Using the unnamed code with r2SCAN, runs at several values of the biaxial strain in the (100) plane are made until the mean nearest-neighbour distance of TiCu (P4/nmm) is within 0.001 Å of 2.593 Å. Runs are available only at the following settings: -2.4, -1.2, 0, +1.2 and +2.4 %.

The search starts at 0 %, which gives 2.581 Å.

Going to +2.4 % is the natural next step, because the value is too low and stretching a crystal usually moves its atoms apart. The run at +2.4 % gives 2.593 Å.

This is close enough to 2.593 Å, so no further runs are needed.